## How I picked one of the crystals of the CsCl type for its mean nearest-neighbour distance

Here the goal is a mean nearest-neighbour distance of 2.7778 Å, to within 0.0200 Å, among 16 crystals of the CsCl type. I did the calculations one by one with HSE06 in the unnamed plane-wave code.

These are the candidates and their mean atomic mass, which I already had.

| candidate | mean atomic mass (u) |
|---|---|
| ScCo | 51.9 |
| TaPd | 143.7 |
| VMo | 73.4 |
| VRu | 76.0 |
| CoMo | 77.4 |
| NiSn | 88.7 |
| CoSi | 43.5 |
| NiPt | 126.9 |
| PtRu | 148.1 |
| CoNi | 58.8 |
| HfCo | 118.7 |
| PbSe | 143.1 |
| AlNi | 42.8 |
| CdPd | 109.4 |
| AlPt | 111.0 |
| GeSe | 75.8 |

Among crystals of the CsCl type, a higher mean atomic mass has mostly gone with a larger mean nearest-neighbour distance in earlier results. I relied on that when picking candidates.

For CoNi, my first candidate, the mean nearest-neighbour distance is 2.4623 Å. The value is too low, so AlPt is tried next for its higher mean atomic mass of 111.0 u. It gives 2.6545 Å. The straight line through the last two points hits the target around a mean atomic mass of 144.5 u. TaPd is closest among the rest, with 143.7 u, and gives 2.7799 Å. This crystal is the one I was searching for.